The aim is to find the biaxial strain in the (0001) plane at which TaNb5N6 (P-62m) reaches a volume per atom of 10.68 Å³, to within 0.02 Å³. We use PBEsol calculations, run in VASP. The workflow supports runs at -1.6, -0.8, 0, +0.8 and +1.6 % and at no other settings.

To begin with, we calculate at 0 % and get 10.43 Å³. With the value too low at this point, the physics helps: stretching a crystal usually gives it more volume. Following that, the next setting is +1.6 %, which gave 10.67 Å³. This meets the target of 10.68 Å³ within the tolerance, so no further runs are needed.